Among 10 crystals of three elements, which reaches a band gap of 2.795 eV to within 0.100 eV? Calculations with VASP at the B1WC level, one crystal at a time, decide it. The geometries come from an earlier HSE06 relaxation. Each candidate with its known mean atomic mass:

<table>
<tr><th>candidate</th><th>structure</th><th>mean atomic mass (u)</th></tr>
<tr><td>VAg3Te4</td><td>P-43m</td><td>111</td></tr>
<tr><td>GaCuS2</td><td>I-42d</td><td>49</td></tr>
<tr><td>CuScO2</td><td>R-3m</td><td>35</td></tr>
<tr><td>GaAuS2</td><td>I-42d</td><td>83</td></tr>
<tr><td>ZrSiS4</td><td>I4_1/amd</td><td>41</td></tr>
<tr><td>Ge4Te3Se</td><td>Cm</td><td>94</td></tr>
<tr><td>ScVO4</td><td>I4_1/amd</td><td>27</td></tr>
<tr><td>HgCN2</td><td>R-3m</td><td>60</td></tr>
<tr><td>InAgSe2</td><td>I-42d</td><td>95</td></tr>
<tr><td>AlCuS2</td><td>R-3m</td><td>39</td></tr>
</table>

For crystals of three elements, earlier results mostly pair a higher mean atomic mass with a smaller band gap, and this guides the search.

The search begins with Ge4Te3Se, at 0.837 eV. Below the target, hence ZrSiS4 next, whose mean atomic mass of 41 u is lower. Result: 2.554 eV. By a straight line through the last two results, the target lies at a mean atomic mass of about 34 u. The closest remaining crystal, CuScO2 (35 u), gives 3.611 eV. From a straight line through the last two points, the mean atomic mass should be near 40 u. We choose AlCuS2, with 39 u, and obtain 2.559 eV. The search ends without a match. The results so far and the search rule put the wanted mean atomic mass between 35 u and 39 u, and no untried candidate falls in that range. The closest result was that of AlCuS2, at 2.559 eV.